Which of 8 crystals that contain aluminium has a maximum zone-centre phonon frequency without LO shift of 417 cm⁻¹, within 20 cm⁻¹? The maximum zone-centre phonon frequency without LO shift is computed one candidate at a time with BLYP in VASP 6.6.1. Each candidate's volume per atom, from earlier calculations:

| candidate | structure | volume per atom (Å³) |
|---|---|---|
| AlRu | CsCl type | 14.1 |
| AlCo | CsCl type | 11.9 |
| Sc3AlN4 | P4/mmm | 11.2 |
| AlP | wurtzite | 21.5 |
| Al4SbAs3 | P-43m | 26.2 |
| AlN | wurtzite | 10.8 |
| AlSb | wurtzite | 31.7 |
| AlSb | zinc blende | 31.7 |

The choice uses a trend from earlier results for crystals that contain aluminium: where the volume per atom is larger, the maximum zone-centre phonon frequency without LO shift is mostly lower.

First up: Al4SbAs3, giving 368 cm⁻¹. As the value fell short of the target, AlP, whose volume per atom is smaller at 21.5 Å³, was calculated next and gave 412 cm⁻¹. This crystal fits, so the search stops.